Goal: a change in volume per atom of -12.375 % for Mg (hcp), within 0.500 %, by adjusting the pressure. All runs use PET-OMAD-S in UPET. The workflow only runs at a fixed set of settings, so I can choose among 2, 4, 6 and 8 GPa and no other values.

I start at 4 GPa, which gives -8.921 %.

The value is above the target. With a single run I cannot tell which direction lowers it, so I try 8 GPa next and get -14.941 %.

A linear estimate from the last two runs puts the target near 6.3 GPa, so I run at 6 GPa, the closest setting available. It gives -12.174 %.

The search is complete after three runs, as the result falls within the tolerance.